The aim is a mean nearest-neighbour distance of 2.441 Å for CuBiAsCl (R3m), within 0.002 Å, by changing the pressure. Each setting was calculated with PBE+D3(BJ), using Quantum ESPRESSO. Since the calculations can only be done at 0, 1, 2, 3 and 4 GPa, the question really comes down to which of these settings gets closest.

The first run, at 0 GPa, gives 2.448 Å.

The current result is too high, and pressure usually brings the atoms closer together. Putting those two together, the next setting to try was 2 GPa. It gave 2.426 Å.

The last two points, joined by a straight line, hit the target at about 0.6 GPa. The nearest setting to that is 1 GPa, which comes out at 2.437 Å.

No setting hits the target. The results for 0 GPa and 1 GPa, which are neighbours in the range, bracket 2.441 Å, but neither is within the tolerance. The closer of the two is 1 GPa, at 2.437 Å. A straight line between them reaches 2.441 Å at about 0.6 GPa.

So you can follow the steps, I have put all the runs in a table in the order they were made.

| pressure (GPa) | mean nearest-neighbour distance (Å) |
|---|---|
| 0 | 2.448 |
| 2 | 2.426 |
| 1 | 2.437 |